Which of the crystals of 5 elements has the wanted effective electron mass?

The goal is an effective electron mass of 0.684 mₑ, within 0.020 mₑ. There are 14 crystals of 5 elements to choose from, and each is calculated with r2SCAN in VASP only when needed.

Known from earlier calculations, the band gap of each candidate is given in the following table.

| candidate | structure | band gap (eV) |
|---|---|---|
| CsRbSnI5F | Imm2 | 0.997 |
| Cs2CdSnBr2Cl4 | I4/mmm | 1.865 |
| AlGaTeSeS | Cc | 2.268 |
| ScAl2Ga2InN6 | Cm | 2.447 |
| BaSrHfTiO6 | F-43m | 2.906 |
| Mg2ZnCdHg2Te6 | Pmm2 | 1.055 |
| AlGa4InAs5P | Cm | 1.002 |
| MgAl2In2CdS8 | Imm2 | 2.253 |
| MgZn2GaInO6 | Pm | 1.382 |
| Cs2AgAuBr2Cl4 | Fmmm | 0.611 |
| GaAgHg2SeS3 | Cm | 0.417 |
| Mg4Ga2Ag2Se7S | Pm | 2.135 |
| La6Ag2SiGeS14 | P3 | 2.275 |
| AlIn3SbAsP2 | Ima2 | 0.525 |

To pick the next candidate, we use a trend seen in earlier results for crystals of 5 elements: a larger band gap mostly comes with a larger effective electron mass.

1. The first candidate is Cs2AgAuBr2Cl4, with an effective electron mass of 0.299 mₑ.
2. That is too low, so the next candidate should have a larger band gap: Cs2CdSnBr2Cl4, with 1.865 eV. It gives 0.300 mₑ.
3. The result is too low, so the search moves to a larger band gap. For BaSrHfTiO6, with 2.906 eV, the value is 0.689 mₑ.

That is close enough to 0.684 mₑ: BaSrHfTiO6 gives 0.689 mₑ, and three runs were needed.